## Searching over the biaxial strain in the (001) plane for a wanted strain normal to the plane of PtSi (Pnma)

The task is to find the biaxial strain in the (001) plane at which PtSi (Pnma) has a strain normal to the plane of -1.855 %. A deviation of 0.200 % is allowed. Each run uses PBEsol in the unnamed code. Only a fixed set of settings is available. These are -2, -1, +1 and +2 %.

We start at -1 %. The result is 0.990 %. The result so far is too high. We know that a crystal that is stretched in a plane usually gets thinner across it. So the next run uses +2 %. It gives -1.837 %. This result matches -1.855 % within the tolerance. So the search is complete.